Which of the crystals that contain nitrogen comes closest to a target electronic permittivity

Which of these 10 crystals that contain nitrogen has an electronic permittivity of 6.21, give or take 0.07? One candidate at a time, PBEsol calculations in VASP 6.6.1 answer that. The crystal structures had been relaxed with PBE before these calculations. Here is the band gap for each candidate, taken from earlier calculations:

| candidate | structure | band gap (eV) |
|---|---|---|
| AlN | wurtzite | 4.0 |
| YAl2N3 | P3m1 | 2.0 |
| Al2GaN3 | P3m1 | 2.8 |
| YScInN3 | P3m1 | 1.1 |
| Si3N4 | Fd-3m | 3.2 |
| ScAlGa2N4 | P-42m | 2.4 |
| ScAlB2N4 | P-42m | 2.0 |
| ScAlIn2N4 | P-42m | 1.3 |
| GaN | zinc blende | 1.5 |
| GaN | wurtzite | 1.7 |

Among crystals that contain nitrogen, a larger band gap mostly goes with a lower electronic permittivity, at least in earlier results. That is a useful guide here. First up is GaN (wurtzite), which gives 6.07. To bring the value up, ScAlIn2N4 is next, as its band gap is smaller (1.3 eV). The result is 6.80. A straight line through the last two results puts the target at a band gap of about 1.6 eV. Of those left, GaN (zinc blende) comes nearest (1.5 eV), and it gives 6.19. Close enough: this is the crystal that was wanted.